Sought: the biaxial strain in the (110) plane that gives BaF2 (fluorite) a maximum zone-centre phonon frequency without LO shift of 236 cm⁻¹, within 1 cm⁻¹. All runs were made with PBE in Quantum ESPRESSO 7.5. No settings other than -3, -2, -1 and 0 % were considered in the calculations.

First, a run at 0 % is performed, giving 229 cm⁻¹. A value that was too low was obtained in the first run, which used one of the two extreme settings. The remaining candidates all lay on one side, and -2 % was taken next. The result was 244 cm⁻¹. A straight line through the last two runs reaches the target at about -0.9 %. The nearest available setting is -1 %, which gives 236 cm⁻¹. The target 236 cm⁻¹ is thereby reached within the tolerance, and no further runs were made.

The runs are summarized in the following table in the order in which they were made.

| strain (%) | max. phonon at Γ, no LO shift (cm⁻¹) |
|---|---|
| 0 | 229 |
| -2 | 244 |
| -1 | 236 |